This search seeks the strain along [001] under uniaxial stress for which the volume per atom of Ga2In2SbAs2P (Pmm2) equals 25.958 Å³ within 0.010 Å³. All runs are PBEsol calculations in VASP. Only the settings -1.6, -0.8, 0, +0.8 and +1.6 % are available for calculation.

Run 1 is at 0 % and gives 26.090 Å³.
The search has so far given a value that is too high. We used the fact that stretching a crystal usually gives it more volume to choose the next setting. That setting is −1.6 %. The result is 25.964 Å³.
The target is met within the tolerance. The search ends with this run.